Here I determine, with PBE+D3(BJ) calculations in VASP 6.6.1, the pressure at which CdSnSbI (Pmmn) has a lattice parameter c of 12.8833 Å within 0.0200 Å. I can give results for 0, 0.5, 1, 1.5 and 2 GPa only, since these are the settings at which runs are possible.

Starting at 0 GPa, I get 13.3055 Å. The last result was too high. Since pressure usually shortens the lattice parameters, the target lies toward 1 GPa, and that run gave 13.0467 Å. Drawing a straight line through the last two results, I expect the target at about 1.63 GPa. At 1.5 GPa, the nearest setting, I get 12.9500 Å. A straight line through the last two runs reaches the target at about 1.84 GPa. The nearest available setting is 2 GPa, which gives 12.8705 Å. With this, the search is done. The result is within the tolerance, and it took four runs.